The question addressed here is the biaxial strain in the (010) plane needed for the minimum direct gap of Cd4SiGeO8 (P2/m) to reach 3.790 eV within 0.020 eV. It is answered by PBE0-1/3 calculations run in VASP. Structural relaxation preceded these calculations and was performed with HSE06. Calculations are available only at 0, +0.8, +1.6 and +2.4 %.

The first run, at 0 %, gives 3.926 eV. A value that is too high at the extreme setting of the range leaves only one direction open. The search continued with +0.8 % and obtained 3.801 eV. This satisfies the tolerance around the target 3.790 eV, and the search concludes after two runs.